Among 9 crystals that contain potassium, we look for one with a band gap of 1.52 eV ± 0.20 eV. Candidates are calculated one by one with HSE06 in VASP 6.6.1. All calculations use structures relaxed earlier with PBE.

Each candidate's mean atomic mass, known in advance, is given below.

```
candidate,structure,mean atomic mass (u)
KScSn2O6,Amm2,42
KMgF3,cubic perovskite,24
K2CuBiI6,Fm-3m,111
KCO2,Pbam,21
CsKTeCl6,F-43m,57
KScCd2F8,Cm,38
KScSn2O6,Pmm2,42
Cs3KAg2BiSb,Pm,123
K4Ag2BiSb,Amm2,88
```

For crystals that contain potassium, a higher mean atomic mass has mostly gone with a smaller band gap in earlier results, and the choice follows this.

The search starts with K2CuBiI6, which gives 1.09 eV.

The value falls short of the target, so the choice moves to a lower mean atomic mass. CsKTeCl6 (57 u) gives 3.49 eV.

Since the value is too high, the next candidate has a higher mean atomic mass: K4Ag2BiSb, with 88 u. Result: 1.50 eV.

This is the crystal sought, and the search stops here after three runs.